Which biaxial strain in the (0001) plane gives ScGaIn2O6 (R3) the mean nearest-neighbour distance we want

At what biaxial strain in the (0001) plane does the mean nearest-neighbour distance of ScGaIn2O6 (R3) come to 2.020 Å (within 0.002 Å)? To find out, we ran r2SCAN+D3(BJ) calculations in the unnamed code. The available settings are -3.6, -2.4, -1.2 and 0 %, and no others can be run.

Starting at -1.2 %, we get 2.013 Å.

Given that stretching a crystal usually moves its atoms apart, and with the last value too low, the search moves on to 0 %. That run gives 2.025 Å. The search ends without a match. The target of 2.020 Å lies between the results for -1.2 % and 0 %, which are neighbouring settings, but neither result is within the tolerance. The closest is 0 % with 2.025 Å. A straight line between the two results would reach the target at about -0.5 %.